### Screening the mean nearest-neighbour distance of crystals that contain germanium

Which of 12 crystals that contain germanium reaches a mean nearest-neighbour distance of 2.211 Å, to within 0.030 Å? Candidates are calculated in turn with PET-MAD-S 1.6 in UPET 0.3.1.

The search can draw on the mean atomic mass, which is known for every candidate:

| candidate | mean atomic mass (u) |
|---|---|
| Si5GeC6 (P3m1) | 23.76 |
| Rb2Zn3GeAs4 (C222) | 73.94 |
| Nb2Ge2BiSb (P4mm) | 110.30 |
| Ta2Mo2Si7Ge (P4mm) | 68.59 |
| Mg2Ge2SeC2S (Fmm2) | 41.12 |
| Ge5C (P-62m) | 62.53 |
| YGe2 (P6/mmm) | 78.06 |
| Ta2GeSe (Imm2) | 128.38 |
| Ge3Sn3P6N2 (P-6) | 56.28 |
| Mg2GeSnN4 (Pc) | 37.00 |
| ZrSi4Ge4C (Cm) | 50.61 |
| SiGeO4 (P-42_1m) | 27.45 |

Within crystals that contain germanium, those with a higher mean atomic mass have mostly shown a larger mean nearest-neighbour distance in earlier results, and the selection follows this rule.

Ta2Mo2Si7Ge comes first and gives 2.602 Å. A value that is too high calls for a lower mean atomic mass, so Mg2GeSnN4, whose mean atomic mass is 37.00 u, is calculated next, giving 1.941 Å. From a linear estimate, the target should correspond to a mean atomic mass of about 49.90 u. Next is ZrSi4Ge4C, whose mean atomic mass of 50.61 u is nearest to that, giving 2.210 Å. The search therefore ends here, with this crystal as the one sought.